## The biaxial strain in the (010) plane at which PdPt3Te4 (Cm) attains a chosen density

We ask at which biaxial strain in the (010) plane the density of PdPt3Te4 (Cm) reaches 11.212 g/cm³, within 0.020 g/cm³, and answer this with PBE+D3(BJ) calculations in VASP 6.6.1. Runs are available at -1, 0, +1 and +2 % and at no other settings.

Our first calculation was done at +2 %. It yields 10.998 g/cm³. The value so far is too low. Since stretching a crystal usually lowers its density, the next run moved to 0 %, which gave 11.225 g/cm³.

The result falls within the tolerance, so this setting is the one we keep. If we interpolate between the calculated points, a value of exactly 11.212 g/cm³ corresponds to about +0.11 %.